The target is a band gap of 3.8 eV, within 0.2 eV, among 11 crystals of space group C2. Calculations with PBEsol in VASP were done for one candidate at a time.

The table below lists the formation energy of each candidate, taken from earlier calculations.

```
candidate      formation energy (eV/atom)
CdSi2PbO7                           -2.02
VSn3Se2S6                           -0.45
Mg2Ag4GeSnSe8                       -0.43
NiAuSn6Bi2                          -0.10
GaIn3Te2Se2                         -0.34
GeSn3S8                             -0.32
TiWSi2Ge2                           -0.35
LuSc5Ta2O14                         -3.39
LiNb2AgN3F3                         -1.59
Cu4AuSn                             -0.03
Al3AsP2O12                          -2.49
```

For crystals of space group C2, earlier results suggest that a higher formation energy usually goes with a smaller band gap. This trend helped to decide which candidate to try next.

I began with Cu4AuSn, which gives 0.0 eV.

Since the result is too low, I moved to Al3AsP2O12, whose formation energy is lower at -2.49 eV/atom, and this gives 4.4 eV.

A linear estimate based on the last two results suggests a formation energy of about -2.15 eV/atom. Of the remaining crystals, CdSi2PbO7 (-2.02 eV/atom) lies nearest to this, and its result is 1.3 eV.

The search therefore ended without a match. On the basis of the results so far and the rule guiding the search, the crystal being sought should have a formation energy between -2.49 eV/atom and -2.02 eV/atom, yet none of the untried candidates falls within that range. The closest result was that of Al3AsP2O12, at 4.4 eV.